Calculations with rev-vdW-DF2 in VASP are used to find out which pressure brings the lattice parameter c of AlB2N3 (C2/m) to 8.0442 Å, to within 0.0090 Å. Calculations can only be carried out at the following settings: 0, 0.5, 1 and 1.5 GPa.

Starting at 0 GPa, the calculated value is 8.1112 Å. At this stage the value is too high. Since pressure usually shortens the lattice parameters, the search moved to 0.5 GPa, and the calculation there gave 8.0436 Å. The result is within the tolerance, so the search is complete after two runs. If the runs are interpolated, the setting for exactly 8.0442 Å comes out as about 0.496 GPa.